Exercise: at which biaxial strain in the (0001) plane does the in-plane stress of PtGeSb2Te5 (P3m1) reach 0.416 GPa, within 0.080 GPa? We answer this with calculations using rev-vdW-DF2 in VASP. The runs can be done at -1.5, -0.75, +0.75 and +1.5 %. No other settings are possible.

At -1.5 %, the first calculation gives -0.917 GPa.

The value so far is too low. We know that more stretching needs more tensile stress. So the next setting is +0.75 %, on the side this points to. It gives 0.434 GPa. The result lies within the tolerance. We are done after two runs.